Finding the biaxial strain in the (001) plane that gives ScAlGaN3 (Imm2) a chosen volume per atom

At which biaxial strain in the (001) plane does the volume per atom of ScAlGaN3 (Imm2) reach 9.42 Å³, within 0.02 Å³? Calculations with PET-MAD-S 1.6+D3(BJ) in UPET 0.3.1 answer this. Calculations are available only at the following settings: -1, 0, +1 and +2 %.

A first run at 0 % yields 9.57 Å³.

The value so far is too high. Since stretching a crystal usually gives it more volume, the next setting should lie on the side this indicates, so we try -1 %. It gives 9.42 Å³.

That is close enough to 9.42 Å³, and the search stops after two runs.